Setting the volume per atom of LaAs (rock salt) through the choice of biaxial strain in the (110) plane

Task: find the biaxial strain in the (110) plane at which LaAs (rock salt) has a volume per atom of 29.027 Å³ ± 0.030 Å³, using PBE+D4 in CP2K 2026.2. Only -1.5, -1, -0.5 and 0 % are available as settings for the runs.

A first calculation at -0.5 % yields 28.826 Å³.

The value so far is too low. Since stretching a crystal usually gives it more volume, the next setting is 0 %, which gives 29.017 Å³.

That meets the target 29.027 Å³ within the tolerance. Search complete after two runs.